# Finding the biaxial strain in the (001) plane that gives Sc4InN5 (Immm) a chosen volume per atom

The aim is to find the biaxial strain in the (001) plane at which the volume per atom of Sc4InN5 (Immm) reaches 11.37 Å³, within 0.05 Å³. Calculations with PBEsol in VASP answer this. The search is restricted to -1.5, 0, +1.5 and +3 %, since runs are possible at these settings alone.

A first calculation is made at 0 %. It yields 11.48 Å³.

The last result was too high. The correction follows from the fact that stretching a crystal usually gives it more volume. The next run was made at -1.5 %. This gave 11.23 Å³. Between the neighbouring settings -1.5 % and 0 %, the result passes the target of 11.37 Å³. Neither of the two results is close enough to count. The closest is the one for 0 %, at 11.48 Å³. The target would be reached at about -0.7 % if the result varied linearly between them.